## Electron affinity of NaLi2H3 (P-3m1) as a function of thickness of a film with (10-10) faces

Calculations with GPAW at the PBEsol level are used to find the thickness of a film with (10-10) faces at which NaLi2H3 (P-3m1) has an electron affinity of 1.306 eV ± 0.006 eV. Calculations are available only at 5.3, 7.9, 10.5 and 13.1 Å.

A first calculation at 10.5 Å gives 1.325 eV.

This is too high. A single run does not show which direction lowers the value, so a second run is made at 13.1 Å. It gives 1.309 eV.

This value meets the target within the tolerance, and the search is finished after two runs.